# Which biaxial strain in the (0001) plane gives VN (NiAs type) the wanted density of states near the Fermi level

Using Quantum ESPRESSO with rSCAN, we vary the biaxial strain in the (0001) plane for VN (NiAs type) until its density of states near the Fermi level comes to 0.43 states/eV per atom, within 0.01 states/eV per atom. The crystal structures had been relaxed with r2SCAN before these calculations. The setting can take the values -3, -2, -1 and 0 %, and runs at intermediate settings are not possible.

Starting from 0 %, the calculation returns 0.49 states/eV per atom.

Run one was made at the edge of the available settings. Its value was too high, which leaves settings on one side only. Setting -2 % comes next and gives 0.38 states/eV per atom.

A linear estimate from the last two runs puts the target near -1.1 %. We run at -1 %, the closest available setting, and obtain 0.43 states/eV per atom.

With this, the target is met and the search is complete.